Question: which of 12 crystals with the Heusler structure has a Fermi velocity of 9.8 ×10⁵ m/s, within 0.2 ×10⁵ m/s? The Fermi velocity is calculated for one candidate at a time with PBE+SOC in Elk. Structures: relaxed with PBE before these calculations.

Listed below, the mean atomic mass of every candidate, known beforehand.

| candidate | mean atomic mass (u) |
|---|---|
| Li2MgSn | 39 |
| Li2MgCd | 38 |
| ZrCu2Au | 104 |
| Li2MgHg | 60 |
| LiRu2W | 98 |
| LiZn2Ir | 82 |
| ZrCu2Ag | 82 |
| LiGa2Ir | 85 |
| Li2MgPb | 61 |
| ZrCdCu2 | 83 |
| ZrAlCu2 | 61 |
| LiAl2Ir | 63 |

Guide for the search: in crystals with the Heusler structure, earlier results pair a higher mean atomic mass mostly with a lower Fermi velocity. The first candidate, Li2MgHg, gives 9.5 ×10⁵ m/s. Since the value is below the target, Li2MgSn follows, with its lower mean atomic mass of 39 u. It gives 7.7 ×10⁵ m/s. The value for Li2MgSn went the wrong way. The mean atomic mass is evidently not the only factor. Being below the target, this result points to a crystal with a lower mean atomic mass. Li2MgCd, whose mean atomic mass is 38 u, gives 9.7 ×10⁵ m/s. The target was 9.8 ×10⁵ m/s, and this crystal meets it. Search stopped after three runs.